A search over biaxial strain in the (0001) plane for the wanted density of Ta2NbCo8Mo (P3m1)

Here is the question. At which biaxial strain in the (0001) plane does the density of Ta2NbCo8Mo (P3m1) reach 11.10 g/cm³, within 0.02 g/cm³? We answer it with PET-OMat-S calculations in UPET 0.3.1. Nothing between the listed points is computed. The available settings are 0, +0.8, +1.6 and +2.4 %.

At 0 %, the first run gives 11.32 g/cm³.

Right now we are too high. From physics, stretching a crystal usually lowers its density. So the next run should use +0.8 %. That run gives 11.21 g/cm³.

A linear estimate from the last two points puts the target near +1.60 %. We run at +1.6 %, the closest available setting. That gives 11.10 g/cm³.

That is close enough to the target. The search took three runs.